Here is the search for a minimum direct gap of 2.694 eV, within 0.100 eV, among 14 crystals that contain antimony. The minimum direct gap was calculated for one candidate at a time, with r2SCAN in the unnamed code. The mean atomic mass of each candidate, which was already available, is shown in the table that follows.

```
candidate	mean atomic mass (u)
NbSbO4 (Pnna)	46.44
AlGaIn2Sb4 (P-4m2)	101.67
NaMgSb (P4/nmm)	56.35
AlGaSbP (P3m1)	62.36
BaSrCa2Sb2O (I4mm)	80.66
Al2GaSb3 (Imm2)	81.49
Al4SbAsP2 (I-42m)	45.82
BaSrCd4Sb4 (P2/m)	116.16
Al7Sb2As4P (R3m)	54.50
Ga3SbN4 (Cm)	48.37
Ga2InSb3 (Imm2)	103.26
Mg2TaSb3O12 (Cmm2)	43.71
AuSbTe (C2/c)	148.78
Zr2SbAs3S12 (Pm)	50.76
```

Within crystals that contain antimony, earlier results point to a smaller minimum direct gap for those with a higher mean atomic mass in most cases, so I used that as a guide.

First up was BaSrCd4Sb4, at 0.310 eV. The value falls short, which calls for a lower mean atomic mass. Mg2TaSb3O12, with 43.71 u, gave 2.711 eV. This crystal fits the target, so no further candidates needed checking.